Sought: the biaxial strain in the (010) plane that brings the strain normal to the plane of Co2Ge (Pnma) to -0.8 %, within 0.2 %. Each run uses PET-OMat-S in UPET. The available settings are -2, -1, +1 and +2 %. No other setting can be run.

The search begins at -2 %, with a result of 1.8 %. It is known that a crystal that is stretched in a plane usually gets thinner across it. Because the current value is too high, the next run used +1 % and obtained -0.9 %. This is within the tolerance. The search is complete after two runs. An exact -0.8 % would lie at roughly +0.89 %, interpolating between the runs.